Here's a search for the thickness of a film with (0001) faces at which GeO2 (P3_221) has an ionisation energy of 8.330 eV (tolerance 0.006 eV). All runs are PBEsol, done in GPAW 26.7.0. The calculations can only be done at 7.6, 11.4, 15.2 and 19 Å. Any answer has to come from that set.

The first setting tried is 15.2 Å, which gives 8.360 eV. The value is above the target, but a single run doesn't show the direction. A second run at 19 Å gives 8.363 eV. The value moved away from the target, so 11.4 Å, on the other side, is next. The result is 8.326 eV. That's within the tolerance, so the search is done.